We look for a maximum zone-centre phonon frequency without LO shift of 244 cm⁻¹, within 7 cm⁻¹, among 10 crystals with the half-Heusler structure. The candidates are calculated one after the other with PET-OMat-S, run in UPET. Earlier calculations give the bulk modulus of each candidate. The table below lists these values.

| candidate | bulk modulus (GPa) |
|---|---|
| NiMoSi | 161.1 |
| LaPtSb | 86.3 |
| PdPtSi | 172.6 |
| LiCeBi | 46.8 |
| TiPdGe | 135.0 |
| NbGaPt | 155.7 |
| LaNiBi | 66.4 |
| NbFeBi | 163.6 |
| AlGaAu | 84.0 |
| VFeSi | 175.5 |

For crystals with the half-Heusler structure, earlier results suggest a pattern. Where the bulk modulus is higher, the maximum zone-centre phonon frequency without LO shift is mostly higher as well. We let this guide the search.

We begin with VFeSi. Its maximum zone-centre phonon frequency without LO shift comes out as 333 cm⁻¹.

We are above the target, so the next crystal should have a lower bulk modulus. TiPdGe fits, with 135.0 GPa, and gives 243 cm⁻¹.

TiPdGe gives 243 cm⁻¹, and the target is met. In all, two runs were needed.